**Search among crystals of space group P6_3mc for a set bulk modulus**

The search covers 11 crystals of space group P6_3mc, and ends when a candidate with a bulk modulus of 39.68 GPa, within 5.00 GPa, is found. Each MACE-MPA-0 calculation is done in MACE.

The candidates and their mean nearest-neighbour distance, taken from earlier calculations, are shown below.

| candidate | mean nearest-neighbour distance (Å) |
|---|---|
| MgZn2O3 | 1.997 |
| La7Co3 | 2.819 |
| NdAuPb | 2.976 |
| Zn2HgS3 | 2.390 |
| Zn2CuO3 | 1.982 |
| Zn2CdO3 | 2.028 |
| CaIn2SbP | 2.825 |
| ZnS | 2.359 |
| AlInCO | 2.008 |
| MgZnSe2 | 2.520 |
| NbAlWC | 2.295 |

Candidates are picked using a trend seen in earlier results for crystals of space group P6_3mc, where a larger mean nearest-neighbour distance mostly goes with a lower bulk modulus.

1. The search starts with MgZnSe2, which gives 50.38 GPa.
2. This is too high, so a crystal with a larger mean nearest-neighbour distance is tried next: La7Co3, whose mean nearest-neighbour distance is 2.819 Å. It gives 42.39 GPa.

With this result the crystal sought has been found, and the search ends.